Tuning the minimum direct gap of AlGa2InO6 (Cm) by biaxial strain in the (001) plane

The question is which biaxial strain in the (001) plane brings the minimum direct gap of AlGa2InO6 (Cm) to 1.611 eV, with a tolerance of 0.020 eV. It is answered with PBE+D4 calculations in CP2K 2026.2. Before the present calculations, each structure was relaxed with PBE. Results can be obtained for -1.6, -0.8, 0, +0.8 and +1.6 %, and for no setting in between or beyond.

The initial run is at 0 %. It gives 1.708 eV. A second run at -1.6 % is needed to establish the direction, since the first value is too high. It gives 1.843 eV. A straight line through the last two runs reaches the target at about +1.15 %. The nearest available setting is +0.8 %, which gives 1.605 eV. The value falls inside the tolerance, which ends the search.